We calculate the Debye temperature of 8 crystals that contain sulfur one by one with r2SCAN+D4 in VASP 6.6.1 until one reaches 205.6 K within 9.0 K. The candidates and their volumes per atom, known from earlier calculations, appear in the table.

```
candidate      structure  volume per atom (Å³)
Cd2SeS            P4/mmm                 21.49
MgS          zinc blende                 22.36
CdS            rock salt                 20.09
MgCdHg2Te3S           Pm                 31.91
Mg3CdTe3S           Pmm2                 30.51
BeS          zinc blende                 14.32
CdHg3Te3S           Pmm2                 32.53
K4SeS               R-3m                 35.48
```

The search relies on earlier results for crystals that contain sulfur, in which a larger volume per atom mostly comes with a lower Debye temperature. We start with MgCdHg2Te3S, which gives 157.0 K. Too low. We therefore turn to Mg3CdTe3S, whose volume per atom is smaller at 30.51 Å³, and obtain 207.1 K. The result identifies this crystal as the one sought, which completes the search.